### Search for a target Young's modulus among crystals of three elements

Among 12 crystals of three elements, one with a Young's modulus of 91 GPa within 5 GPa is sought. Candidates are calculated one after another using PET-OMat-S+D3(BJ) in UPET. The volume per atom of every candidate is known from earlier calculations and is given in the following table.

\begin{tabular}{lrr}
\hline
candidate & structure & volume per atom (Å³) \\
\hline
Bi2TeS2 & R-3m & 28.018 \\
Li3NbO4 & Pnma & 11.460 \\
GaIn5P6 & Pm & 24.612 \\
MgMnTe2 & P3m1 & 31.797 \\
HfSnS4 & P3m1 & 22.244 \\
TaV3O10 & P1 & 10.880 \\
Al3Se2S & Cm & 23.553 \\
InBiSe3 & P2\_1/m & 26.580 \\
LaLuO3 & P-6m2 & 19.711 \\
Hf3Si3P8 & C2 & 19.261 \\
InHO2 & Pa-3 & 9.629 \\
TiSn2S6 & P-3m1 & 21.353 \\
\hline
\end{tabular}

Earlier calculations on crystals of three elements indicate that volume per atom and Young's modulus mostly move in opposite directions: a larger volume per atom usually accompanies a lower Young's modulus. The candidates are chosen accordingly.

The first candidate is HfSnS4, with a Young's modulus of 53 GPa.

A result below the target calls for a crystal with a smaller volume per atom. The next candidate, Hf3Si3P8 (19.261 Å³), gives 95 GPa.

The result matches the target of 91 GPa within the tolerance, so this is the crystal that was looked for.